Calculations with AM05 in SIESTA 5.4.2 were performed for one candidate at a time, in order to identify among 11 crystals that contain oxygen one whose degree of spin polarisation near the Fermi level is 26.27 %, within 3.00 %. The candidates are listed below together with their mean nearest-neighbour distance, as determined in earlier calculations.

```
candidate	mean nearest-neighbour distance (Å)
Ti2FeRuO6 (R3)	1.9442
SrFeNO2 (P4/mmm)	2.0301
TaRuPb2O6 (Pmm2)	2.1191
BaCaRu2O6 (Imm2)	2.0800
Sc2RuBiO6 (R3)	2.0645
TiBO3 (R-3c)	1.5216
Sr2HfRuO6 (I4/m)	2.1159
FeRuBi2O6 (C2/m)	2.0304
Fe2RuBiO6 (R3)	1.9814
Ba2TaRuO6 (P4/mmm)	2.1501
VSnO4 (Cmmm)	1.9484
```

Among crystals that contain oxygen, a larger mean nearest-neighbour distance has been found in earlier results to go mostly with a lower degree of spin polarisation near the Fermi level, and the choice of candidates was guided accordingly. The search was begun with Sc2RuBiO6, for which 94.28 % was obtained. A crystal with a larger mean nearest-neighbour distance was needed after this high value, and Ba2TaRuO6, at 2.1501 Å, was calculated, giving 21.04 %. By a linear estimate from the two latest results, the target corresponds to a mean nearest-neighbour distance of about 2.1440 Å. The closest remaining candidate, TaRuPb2O6 at 2.1191 Å, yielded 29.28 %. The search was concluded without a match. On the basis of the results obtained and the rule by which the search was guided, the sought crystal would be expected to have a mean nearest-neighbour distance between 2.1191 Å and 2.1501 Å, but none of the remaining untried candidates falls in that range. The closest value found was that of TaRuPb2O6, at 29.28 %.